The question here is which of 12 crystals that contain fluorine has a minimum direct gap of 6.1 eV, within 0.3 eV. The minimum direct gap is calculated with PBE in GPAW 26.7.0, one candidate at a time. For each candidate, the mean atomic mass is known in advance, as listed here.

```
candidate  structure  mean atomic mass (u)
RhF3            R-3c                  40.0
BaCuOF        P4/nmm                  59.0
KAsF6            R-3                  28.5
Ca2AsF          R-3m                  43.5
CaClF       P6_3/mmc                  31.5
KH3F4           R-3c                  14.8
YF3             Pnma                  36.5
NaF        CsCl type                  21.0
BaBPF10        P-62m                  28.4
AlTlF4        I4/mcm                  51.2
NaScF4          R-3m                  24.0
CaPbF4          R-3m                  53.9
```

Earlier results help here. Among crystals that contain fluorine, those whose mean atomic mass is higher mostly have a minimum direct gap that is smaller, and this guides the choice.

A first calculation for AlTlF4 yields a minimum direct gap of 4.2 eV.

Being below the target, this points to a lower mean atomic mass, so we try Ca2AsF at 43.5 u. It yields 0.8 eV.

Contrary to the rule of thumb, Ca2AsF takes us further from the target. The mean atomic mass alone does not decide the outcome. Since the result is too low, we move to KH3F4, whose mean atomic mass of 14.8 u is lower. Its result is 7.3 eV.

A straight line through the last two results puts the target at a mean atomic mass of about 20.1 u. Of the remaining candidates, NaF comes nearest with 21.0 u, and it gives 6.0 eV.

The result agrees with 6.1 eV within the tolerance, so this is the crystal that was sought.